We look for the biaxial strain in the (001) plane at which Ti3IrSi4 (Pm) has a volume per atom of 14.32 Å³, within 0.01 Å³. All runs use r2SCAN in VASP. The available settings are limited to -1, -0.5, 0, +0.5 and +1 %.

The first result, at 0 %, is 14.37 Å³. It is known that stretching a crystal usually gives it more volume. With the value too high, the next setting is -1 %, and it gives 14.26 Å³. A linear estimate from the last two runs puts the target near -0.45 %. We run at -0.5 %, the closest available setting, and get 14.31 Å³. That lies within tolerance of the target of 14.32 Å³. The search ends after three runs.

The runs described above are collected below in the order they were carried out.

| strain (%) | volume per atom (Å³) |
|---|---|
| 0 | 14.37 |
| -1 | 14.26 |
| -0.5 | 14.31 |